For SnS2 (CdI2 type), we search for the biaxial strain in the (0001) plane that yields a minimum direct gap of 2.0 eV within 0.1 eV, running G0W0@PBE calculations in ABINIT. The structures we use had previously been relaxed with a different method, PBE+D3(BJ). Only the settings 0, +1, +2 and +3 % enter the calculations, so the answer must come from among them.

We begin at 0 % and obtain 2.6 eV. With the first run at the edge of the range and its value too high, every remaining candidate lies on one side. The search turns to +2 % and obtains 2.0 eV. This is within the tolerance of the target value, so the search ends.